Tuning the density of states near the Fermi level of NbVC2 (P-6m2) by adjusting the biaxial strain in the (0001) plane

Calculations with LDA, run in FLEUR, are used to find the biaxial strain in the (0001) plane that brings the density of states near the Fermi level of NbVC2 (P-6m2) to 0.580 states/eV per atom, allowing 0.005 states/eV per atom either way. The structures used here come from an earlier relaxation with PBEsol, a different method from the one used for the values. Only certain settings are open to the calculations here, namely -3, -2, -1 and 0 %.

The first run, at 0 %, gives 0.490 states/eV per atom. The search began at an extreme setting, and the result came out too low. That leaves settings on one side only. Trying −2 % next gives 0.559 states/eV per atom. A linear estimate from the last two runs points to roughly −2.6 %, so the next run is at −3 %, the nearest available, giving 0.583 states/eV per atom. That is within the tolerance, so the search stops here.